The question is simple: for which biaxial strain in the (0001) plane does the volume per atom of IrRu (WC type) come to 14.14 Å³, within a margin of 0.04 Å³? Calculations with PBE in VASP supply the answer. Only certain settings are open to the calculations here, namely -3.6, -2.4, -1.2 and 0 %.

At −3.6 %, the starting point, the result is 13.44 Å³. At this point the value is too low. It is well established that stretching a crystal usually gives it more volume, so −2.4 % is the sensible next step. It gives 13.68 Å³. A straight line through the last two runs reaches the target at about −0.1 %. The nearest available setting is 0 %, which gives 14.14 Å³. The result is within the tolerance, so the search finishes after three runs.